We search 10 crystals of three elements for an effective electron mass of 0.24 mₑ, within 0.01 mₑ, running PW91 in GPAW on a single candidate at each step. Before these calculations, we relax all crystal structures with r2SCAN.

The following table lists the minimum direct gap for each candidate, taken from earlier calculations.

\begin{tabular}{lr}
\hline
candidate & minimum direct gap (eV) \\
\hline
Zn2SeS (P3m1) & 1.423 \\
MgGeN2 (Pna2\_1) & 2.879 \\
Cd4Te3Se (P3m1) & 0.332 \\
HfSiC2 (P3m1) & 1.373 \\
ScInO3 (R32) & 3.170 \\
CdSnO2 (P2\_1/m) & 1.080 \\
ZnSiN2 (P3m1) & 0.753 \\
Zn2TeSe (P3m1) & 0.523 \\
Y3In4N7 (C2/m) & 1.271 \\
ScAlN2 (Cm) & 2.653 \\
\hline
\end{tabular}

Among crystals of three elements, a larger minimum direct gap mostly goes with a larger effective electron mass, according to earlier results. The search uses this to choose among the candidates.

The search begins with CdSnO2. Its effective electron mass comes out at 0.43 mₑ. This is too high, so the next candidate has a smaller minimum direct gap: Cd4Te3Se, at 0.332 eV. It gives 0.05 mₑ. The last two results suggest, by a linear estimate, a minimum direct gap of about 0.706 eV, so the next candidate is ZnSiN2 (0.753 eV). Its result is 0.24 mₑ. This crystal is the one the search looks for, so the search ends here.